This search looks for the biaxial strain in the (001) plane that brings the volume per atom of Ti5CN4 (I4/m) to 9.62 Å³ within 0.01 Å³. All runs use CHGNet 0.3.0 in the chgnet package. Only the settings -0.8, 0, +0.8 and +1.6 % were available for the runs.

With the setting at 0 %, the first result is 9.70 Å³.

With the value too high, the choice of the next setting follows from the fact that stretching a crystal usually gives it more volume. It is -0.8 %, with a result of 9.62 Å³.

That result lies close enough to 9.62 Å³, so no further run is needed.